# Finding the biaxial strain in its plane that gives GeSnSe2 (single layer) a target ionisation energy

The task is to find the biaxial strain in its plane at which GeSnSe2 (single layer) has an ionisation energy of 5.04 eV, to within 0.02 eV. The calculations use LDA in CP2K. Keep in mind that runs are possible only at 0, +1.5, +3 and +4.5 %.

Our first calculation is at 0 %. It gives 4.74 eV. With the first run at one end of the range giving too low a value, the search can only continue toward the other end. The next step is +3 %, which yields 5.05 eV. With this, we are within the tolerance of the target, and no further runs are needed. If we interpolate between the runs, the value of exactly 5.04 eV falls at about +2.90 %.